To find out which biaxial strain in the (001) plane gives BaSrTi2O6 (Fm-3m) a mean nearest-neighbour distance of 2.1352 Å, within 0.0030 Å, we carry out a series of PBE calculations in Quantum ESPRESSO. Calculations are available only at the following settings: -4.5, -3, -1.5 and 0 %.

The search opens with a run at 0 %, which gives 2.1574 Å.

The value so far is too high. Since stretching a crystal usually moves its atoms apart, the next setting to try is -3 %, which gives 2.1138 Å.

A straight line through the last two runs reaches the target at about -1.5 %. The nearest available setting is -1.5 %, which gives 2.1354 Å.

Since this agrees with 2.1352 Å within the tolerance, the search is complete after three runs.

The table below lists every run described above, in the order in which it was carried out.

| strain (%) | mean nearest-neighbour distance (Å) |
|---|---|
| 0 | 2.1574 |
| -3 | 2.1138 |
| -1.5 | 2.1354 |